To find the biaxial strain in the plane normal to [001] that gives Au (fcc) a volume per atom of 16.41 Å³ within 0.01 Å³, I ran LDA calculations in the unnamed code. We can only run the calculations at -3, -1.5, 0, +0.5, +1, +2.5 and +3 %.

The first run, at +1 %, gives 16.62 Å³. The value so far is too high. Since stretching a crystal usually gives it more volume, the next run was -1.5 %, which gave 16.50 Å³. The linear estimate from the last two runs is about -3.37 %. The closest setting available is -3 %, giving 16.41 Å³. This lies within the tolerance of the target, which ends the search.